Our goal is a crystal with a volume per atom of 28.5 Å³, allowing 0.5 Å³ either way. There are 11 crystals of space group Pm to choose from, and each calculation, done with MACE-MPA-0+D3(BJ) in MACE 0.3.16, covers one of them. For every candidate the mean atomic mass is already known. Here it is:

```
candidate     mean atomic mass (u)
Ge5Sn3                       89.91
ZrTiP2Cl2                    45.32
MgZn2CdSe4                   72.92
BiSb3Te2Se4                 114.53
WMoSe2S2                     83.64
ScAl2InN4                    33.72
MgZn2CdS4                    49.46
AlGaAsP                      50.65
AlGaIn2Se2S2                 68.55
MgZn2CdO4                    41.43
W2Mo2Se5S3                   87.55
```

Earlier results for crystals of space group Pm show that those with a higher mean atomic mass mostly have a larger volume per atom. We use this to guide the choice.

1. As a first try we take W2Mo2Se5S3. The calculated volume per atom is 19.6 Å³.
2. This is too low, so a crystal with a higher mean atomic mass is chosen next: BiSb3Te2Se4, with a mean atomic mass of 114.53 u. It gives 28.5 Å³.

So this crystal is the one we were looking for.